The question here is at which thickness of a hydrogen-capped film with (10-10) faces the minimum direct gap of Si (P6_3/mmc) reaches 1.1 eV, within 0.1 eV, and calculations with LDA in CP2K are used to answer it. The crystal structures used here had been relaxed beforehand with PBE. The search is confined to the settings 6.7, 10, 13.3 and 16.7 Å, since these are the only ones at which a run can be made.

At 10 Å, the starting point, the result is 0.8 eV.
The result falls short of the target. With only one run it is not yet known which way the setting should change, so a second run follows at 13.3 Å, and it yields 0.7 eV.
This moved away from the target, so we turn to the other side and try 6.7 Å, which gives 1.1 eV.
This meets the target 1.1 eV within the tolerance, which concludes the search after three runs.